Finding the strain along [100] under uniaxial stress that gives FeNi (P4/mmm) a wanted density

Calculations with r2SCAN in the unnamed plane-wave code are used to determine the strain along [100] under uniaxial stress at which the density of FeNi (P4/mmm) comes to 8.41 g/cm³, within a tolerance of 0.01 g/cm³. A run is possible at each of -3, -1.5, 0, +1.5 and +3 %, and these are the only settings we can use.

The search opens with a run at 0 %, and the result is 8.48 g/cm³.

The result up to this point is too high. It is known that stretching a crystal usually lowers its density, so the setting has to be shifted accordingly, and with +1.5 % the calculation gives 8.46 g/cm³.

The last step went the right way but not far enough, so the next run is at +3 %, further on. It gives 8.41 g/cm³.

This lies within the tolerance of the target, so the search ends here.